Finding the pressure that gives CrAgSeS (R3m) a chosen lattice parameter a

Using PBE in GPAW, we look for the pressure that brings the lattice parameter a of CrAgSeS (R3m) to 3.5909 Å, within 0.0060 Å. Runs are available at 0, 1.5, 3 and 6 GPa and at no other setting, so the answer must be one of these.

At 0 GPa, our first run yields 3.6507 Å.

The last value is too high, and pressure usually shortens the lattice parameters. So we step to 1.5 GPa, where the calculation returns 3.6186 Å.

A linear estimate from the last two runs points to about 2.8 GPa. We run at 3 GPa, the closest setting we have, and get 3.5887 Å.

This result meets the target within the tolerance, and the search ends.

All runs from the steps above appear below, listed in the order we made them.

```
pressure (GPa),a (Å)
0,3.6507
1.5,3.6186
3,3.5887
```